### Choice of the biaxial strain in the (001) plane for a wanted minimum direct gap in ZnTe (zinc blende)

The minimum direct gap of ZnTe (zinc blende) is to be brought to 0.68 eV, within 0.02 eV. The required biaxial strain in the (001) plane is found by runs with PBEsol+D3, done in PySCF 2.15.1. Before these calculations, the structures had been relaxed with PBE. Runs are possible only at 0, +1.2, +2.4 and +3.6 %.

A first run at +1.2 % gives 0.89 eV.
This result is too high. To find the direction, a second run is needed. At 0 %, it gives 1.01 eV.
A straight line through the last two runs reaches the target at about +3.3 %. The nearest available setting is +3.6 %. It gives 0.68 eV.
This is within the tolerance, and the search ends.